**How the pressure sets the lattice parameter a of HfTi2NbSi4 (Pmmm)**

Using PBEsol in GPAW 26.7.0, we will search for the pressure at which the lattice parameter a of HfTi2NbSi4 (Pmmm) comes to 3.6127 Å, allowing a deviation of 0.0030 Å. For this question, the allowed settings are 0, 2.5, 5, 7.5 and 10 GPa. A run at any other setting is not possible.

The first calculation, at 0 GPa, gives 3.6290 Å.

So far the value is too high. Since pressure usually shortens the lattice parameters, the next setting should lie on the side this points to, so we try 2.5 GPa. It gives 3.6123 Å. We are now within the tolerance, which ends the search after two runs.